We search among 12 crystals that contain nickel for one with a transverse speed of sound of 3.72 km/s. A difference of 0.08 km/s is allowed. Each candidate is calculated in turn with PET-OMat-S in UPET.

Each candidate's mean atomic mass is known in advance. It is listed below.

```json
[
  {"candidate": "NiGe2 (fluorite)", "mean atomic mass (u)": 68},
  {"candidate": "CdNiTe2 (Cm)", "mean atomic mass (u)": 107},
  {"candidate": "Al4NiCuRhRu (Pm)", "mean atomic mass (u)": 54},
  {"candidate": "Ni4PdPt2 (R3m)", "mean atomic mass (u)": 104},
  {"candidate": "Al5Fe2Ni3 (C2/m)", "mean atomic mass (u)": 42},
  {"candidate": "Fe2Ni3 (C2/m)", "mean atomic mass (u)": 58},
  {"candidate": "Fe5Ni (P-6m2)", "mean atomic mass (u)": 56},
  {"candidate": "Ni3IrSi4 (Pm)", "mean atomic mass (u)": 60},
  {"candidate": "Al5Ni2CuRu2 (P2/m)", "mean atomic mass (u)": 52},
  {"candidate": "Ni2Pd (I4/mmm)", "mean atomic mass (u)": 75},
  {"candidate": "CoNiW2Si8 (P2/m)", "mean atomic mass (u)": 59},
  {"candidate": "ScNi3B2 (P6/mmm)", "mean atomic mass (u)": 40}
]
```

Earlier results hold a useful hint for crystals that contain nickel. Those with a higher mean atomic mass tend to have a lower transverse speed of sound. So the mean atomic mass guides the search. We begin with CoNiW2Si8 and obtain 3.15 km/s. The result is too low. A crystal with a lower mean atomic mass should help. We choose Al5Fe2Ni3, at 42 u, and get 3.73 km/s. This crystal meets the target of 3.72 km/s. The search ends after two runs.